Which of 14 crystals of space group P4/mbm has a mean nearest-neighbour distance of 2.04 Å, within 0.03 Å? To answer this, the mean nearest-neighbour distance is calculated candidate by candidate at the PBEsol level using GPAW. Known values of the mean atomic mass for all candidates are summarised as follows.

```json
[
  {"candidate": "MoTeO6", "mean atomic mass (u)": 40},
  {"candidate": "Sr2MgWO6", "mean atomic mass (u)": 48},
  {"candidate": "Li2Pb5", "mean atomic mass (u)": 150},
  {"candidate": "Hf3Ga2", "mean atomic mass (u)": 135},
  {"candidate": "K3SiBr7", "mean atomic mass (u)": 64},
  {"candidate": "Li2Ga5", "mean atomic mass (u)": 52},
  {"candidate": "Lu2InPd2", "mean atomic mass (u)": 136},
  {"candidate": "Zr2TaGe2", "mean atomic mass (u)": 102},
  {"candidate": "KAlF4", "mean atomic mass (u)": 24},
  {"candidate": "RbAlF4", "mean atomic mass (u)": 31},
  {"candidate": "Y2MgGe2", "mean atomic mass (u)": 69},
  {"candidate": "Hf3B2", "mean atomic mass (u)": 111},
  {"candidate": "Sr2HfTiO6", "mean atomic mass (u)": 50},
  {"candidate": "V2Ga5", "mean atomic mass (u)": 64}
]
```

Among crystals of space group P4/mbm, previous calculations show that a higher mean atomic mass generally accompanies a larger mean nearest-neighbour distance. The selection is informed by this correlation.

The search starts with RbAlF4, yielding 1.99 Å. Since the result lies below the target, the next candidate should have a higher mean atomic mass. The choice is MoTeO6 (40 u), giving 1.89 Å. MoTeO6 does not follow the expected trend, as its result lies further from the target. Evidently the mean atomic mass is not decisive on its own, and further candidates are calculated. With the value too low, a higher mean atomic mass is sought, and Li2Ga5 (52 u) is selected. It returns 2.71 Å. A straight line through the last two results places the target at a mean atomic mass of about 42 u. Of the remaining candidates, Sr2MgWO6 (48 u) comes closest and gives 2.05 Å. This crystal thus satisfies the target, and the search ends after four runs in total.